The question is which of 14 crystals that contain silicon has a longitudinal speed of sound of 8.850 km/s, within 0.100 km/s. The longitudinal speed of sound is calculated with SevenNet-l3i5 in SevenNet, one candidate at a time.

Earlier calculations provide the mean nearest-neighbour distance of all candidates, as summarized below.

```
candidate          structure  mean nearest-neighbour distance (Å)
SiGe                    Pmm2                                 2.40
Si2TeS3                   C2                                 2.21
PdPt2RuSi4                Pm                                 2.43
Mg2TiSiO6                 Cm                                 1.79
CdNi2Si             P6_3/mmc                                 2.42
Zr3Mn3Ir3Si2Ge          Imm2                                 2.63
Si2Ge3SnN8                Pm                                 1.81
Zn2SiGeP4                I-4                                 2.30
Ir2SiGe               Pmn2_1                                 2.47
VRuSi           half-Heusler                                 2.46
Ni2SiGe               Pmc2_1                                 2.32
Si4GeSnN8                 P1                                 1.77
Pt4SiGe               Pmc2_1                                 2.45
Hf2SiSnO8               Pmmn                                 1.93
```

Earlier results for crystals that contain silicon show that those with a larger mean nearest-neighbour distance mostly have a lower longitudinal speed of sound, and this guides the choice of candidates.

1. Calculation starts with Si2TeS3, whose longitudinal speed of sound comes out at 3.753 km/s.
2. The next candidate, Si4GeSnN8, has a smaller mean nearest-neighbour distance of 1.77 Å, chosen because the last result was too low. Its result is 8.866 km/s.

This crystal meets the target of 8.850 km/s, so the search ends after two runs.